I sought, among 9 crystals that contain arsenic, a crystal with a density of 7.752 g/cm³ within 0.200 g/cm³. The density was computed with PBE+D3(BJ) in GPAW, one candidate at a time.

For each candidate the mean atomic mass is already known. It is listed in the following table.

| candidate | structure | mean atomic mass (u) |
|---|---|---|
| Hg2AsI | R3m | 150.8 |
| Al3AsP2 | P3m1 | 36.3 |
| TaPtAs2Cl2 | Pm | 99.5 |
| AlB3As4 | Imm2 | 44.9 |
| CaAgAs | P6_3/mmc | 74.3 |
| TaAsBr | P-6m2 | 111.9 |
| MoAsF | R3m | 63.3 |
| Sb2As2Te5Se | Pm | 111.0 |
| CdSiAs2 | I-42d | 72.6 |

For crystals that contain arsenic, previous results indicate that the density is mostly higher when the mean atomic mass is higher. This tells me which candidate to take next. The search starts with TaAsBr. Its density is 9.050 g/cm³. Since the value exceeds the target, the next candidate should have a lower mean atomic mass. I chose CaAgAs (74.3 u) and obtained 5.715 g/cm³. From the last two results, a linear estimate gives a mean atomic mass of about 97.3 u for the target. The candidate left with the closest mean atomic mass is TaPtAs2Cl2 (99.5 u), and it gives 7.984 g/cm³. The search therefore ends without a match. Taken together with the rule I followed in choosing candidates, the results so far place the wanted crystal at a mean atomic mass between 74.3 u and 99.5 u, yet none of the candidates I have not tried falls in that interval. The nearest result came from TaPtAs2Cl2, at 7.984 g/cm³.